Among 14 sheets that contain bismuth, one with a band gap of 3.22 eV (within 0.10 eV) is sought. Candidates are calculated one after the other with PBE+D3(BJ) in Quantum ESPRESSO 7.5. The following table lists the previously calculated mean nearest-neighbour distance of each candidate.

```
candidate                          form  mean nearest-neighbour distance (Å)
Bi2Se3                         2 layers                                2.902
CaBiS2F                    single layer                                2.504
BiSbSe3                    single layer                                2.859
CdBiClO2                   single layer                                2.232
Al2Cu2Bi2S3Cl8             single layer                                2.234
LiBiCl4                        2 layers                                2.631
BiSbTe3                        3 layers                                3.059
Bi2S3                      single layer                                2.776
Bi2S2O                         2 layers                                2.504
Bi2TeSe2        turned 180°, Se over Te                                2.942
Bi2TeSeS                       2 layers                                2.941
LaBiS2O                    single layer                                2.513
InBiSe3                    single layer                                2.771
BiTeI                          3 layers                                3.118
```

For sheets that contain bismuth, earlier results show that a larger mean nearest-neighbour distance mostly goes with a smaller band gap. This was used to guide the choice.

The search begins with Bi2TeSe2. Its band gap comes out as 0.76 eV.

To bring the result up, CdBiClO2 was tried, having a smaller mean nearest-neighbour distance of 2.232 Å. It gives 3.17 eV.

With the target of 3.22 eV matched within tolerance, the search ends at this crystal after two runs.